We search 9 crystals that contain indium for one with an effective electron mass of 0.09 mₑ, within 0.01 mₑ, and calculate the effective electron mass with PBE+D3(BJ) in VASP 6.6.1 for one candidate at a time.

The following table collects the band gap of the candidates from earlier calculations.

```
candidate      structure  band gap (eV)
AlIn3Se4            P3m1           0.71
Ga2InSe2S             Cm           0.79
GaInS2            P6_3mc           1.00
InAgCl4             R-3m           1.11
LiInNCl              R3m           1.07
Ga3InSe4              Cm           0.56
Ga3In5Se5S3           Pm           0.59
ZnIn2S4              R3m           0.30
AlGa9In2Se3S9       P31m           1.29
```

The search relies on earlier results for crystals that contain indium, in which a larger band gap mostly comes with a larger effective electron mass. First we calculate GaInS2 and obtain 0.16 mₑ. To bring the value down, we take Ga2InSe2S, a crystal with a smaller band gap of 0.79 eV. The result is 0.12 mₑ. A linear estimate from the last two results suggests a band gap of roughly 0.63 eV. The closest remaining candidate is Ga3In5Se5S3, with 0.59 eV, whose calculation yielded 0.11 mₑ. The result is too high, so we move to a crystal with a smaller band gap: Ga3InSe4, with 0.56 eV. It gives 0.09 mₑ. This crystal meets the criterion, and the search closes.